W4Te3Se5 (P3m1): strain normal to the plane against biaxial strain in the (0001) plane

We look for the biaxial strain in the (0001) plane that brings the strain normal to the plane of W4Te3Se5 (P3m1) to 0.732 %. A deviation of 0.080 % is allowed. The method is PET-MAD-S 1.6+D3(BJ), in UPET. The choice of setting is limited to -1.5, -0.75, +0.75 and +1.5 %.

First run: -0.75 %. Result: 0.381 %. The result is too low. Recall that a crystal that is stretched in a plane usually gets thinner across it. We therefore try -1.5 % and get 0.749 %. The result is close enough to 0.732 %. The search ends after two runs.